Tuning the band gap of TaCu3S4 (P-43m) by share of S replaced by Se

This search varies the share of S replaced by Se for TaCu3S4 (P-43m). The target is a band gap of 1.881 eV, give or take 0.020 eV. The calculations use r2SCAN in VASP 6.6.1. The settings available for runs are 0, 25, 50, 75 and 100 %, and no others.

At 75 %, the first run yields 1.821 eV. The value is too low. With one point the direction is unclear. At 25 %, the second run gives 1.997 eV. A straight line through the two latest points suggests 58 %. Running at 50 %, as close as the settings allow, gives 1.886 eV. This is close enough to the target of 1.881 eV. The search is complete.